The question is which of 10 crystals that contain lanthanum has an effective hole mass of 1.144 mₑ, within 0.020 mₑ. The effective hole mass is calculated with LDA in CP2K 2026.2, one candidate at a time. The crystal structures were relaxed with PBE before these calculations. Previously calculated values of the minimum direct gap are shown below. Each row is one candidate.

| candidate | structure | minimum direct gap (eV) |
|---|---|---|
| La2MgO4 | I4/mmm | 2.47 |
| LaZnTlMoO6 | F-43m | 1.94 |
| KLaZr2O6 | Amm2 | 3.50 |
| RbLaZr2O6 | Amm2 | 3.43 |
| NaLaZr2O6 | Amm2 | 3.70 |
| CaLaTlMoO6 | F-43m | 1.98 |
| LaYCdO4 | I4mm | 2.04 |
| CaLaAlO4 | I4mm | 3.32 |
| LaGaO3 | R-3c | 3.26 |
| LaYZnO4 | I4mm | 2.72 |

Earlier results for crystals that contain lanthanum show a trend. Those with a larger minimum direct gap mostly have a larger effective hole mass. This trend guides the choice of candidates.

The first crystal tried is CaLaTlMoO6, with an effective hole mass of 1.041 mₑ. The value is too low. The next crystal, LaYCdO4, has a larger minimum direct gap of 2.04 eV. The result is 1.141 mₑ. This crystal is the one that was searched for.